The 16 crystals that contain cadmium are searched for a maximum zone-centre phonon frequency without LO shift of 347 cm⁻¹, within 20 cm⁻¹, by calculating one candidate at a time with PET-OMat-S in UPET 0.3.1. Known mean atomic mass of the candidates:

| candidate | structure | mean atomic mass (u) |
|---|---|---|
| CaZn3Cd2O6 | P3m1 | 46.4 |
| CdS | zinc blende | 72.2 |
| ZnCdSe2 | R3m | 83.9 |
| CdGe4Te3Se2 | I4mm | 94.4 |
| BaCd2P2 | P-3m1 | 84.8 |
| Zn5CdP4 | P-42m | 56.3 |
| Zn2CdSbP | P4mm | 79.2 |
| YCd3 | Fm-3m | 106.5 |
| MgCdCo2O4 | P3m1 | 39.8 |
| Zn3Cd5SeS7 | P3m1 | 66.3 |
| CdSnTe3 | R3m | 122.8 |
| MnZnCdS3 | Imm2 | 54.8 |
| Cd3Pt3SnSb | Pm | 145.4 |
| Zn2Cd2Te3Se | P3m1 | 102.2 |
| MgZnCd2S4 | Pm | 55.3 |
| Sc3Ta3Cd2 | P-4m2 | 112.8 |

Earlier results for crystals that contain cadmium show that a higher mean atomic mass mostly goes with a lower maximum zone-centre phonon frequency without LO shift. This guides the choice among the candidates.

Starting with MgCdCo2O4 gives 573 cm⁻¹. Since the value is too high, the search moves to a higher mean atomic mass: CdGe4Te3Se2 (94.4 u), giving 196 cm⁻¹. A straight line through the last two results puts the target at a mean atomic mass of about 72.5 u. Of those left, CdS comes nearest (72.2 u) and gives 217 cm⁻¹. Too low. Next is CaZn3Cd2O6, whose mean atomic mass is lower at 46.4 u, giving 559 cm⁻¹. The last two results, joined by a straight line, reach the target at a mean atomic mass of about 62.4 u. Of the remaining crystals, Zn3Cd5SeS7 with 66.3 u is closest. It gives 310 cm⁻¹. A linear estimate from the last two results places the target near a mean atomic mass of 63.3 u. The closest remaining candidate is Zn5CdP4, at 56.3 u, giving 352 cm⁻¹. The value falls inside the tolerance, so the search stops with this crystal.